**Setting the minimum direct gap of CdSnO3 (Cm): a search over biaxial strain in the (100) plane**

The question is which biaxial strain in the (100) plane brings the minimum direct gap of CdSnO3 (Cm) to 1.906 eV, within 0.009 eV. Calculations with HSE06@PBE in GPAW answer it. Before these calculations, all structures had been relaxed with PBE. Runs are available only at -1, 0, +1 and +2 %.

At +1 % the result is 1.780 eV. Below target, direction not yet known. A second run at 0 % yields 1.845 eV. From a straight line through the two latest results, the target is expected near -0.9 %. At -1 %, the nearest setting available, the result is 1.905 eV. The target is 1.906 eV, and this result is within tolerance. The search ends after three runs.